At what biaxial strain in the (010) plane does Ta3Mo5 (Pmmm) reach a density of 12.58 g/cm³, to within 0.04 g/cm³? Calculations with EAM in LAMMPS can settle this. The choice is limited to -3, -1.5, 0, +1.5 and +3 %, so any answer has to be one of those.

At 0 % the result is 12.97 g/cm³.

The value so far is too high. Since stretching a crystal usually lowers its density, the next setting to try is +3 %, and that gives 12.57 g/cm³.

That is within the tolerance, so the search stops here.

For exactly 12.58 g/cm³, interpolation between the runs gives about +2.93 %.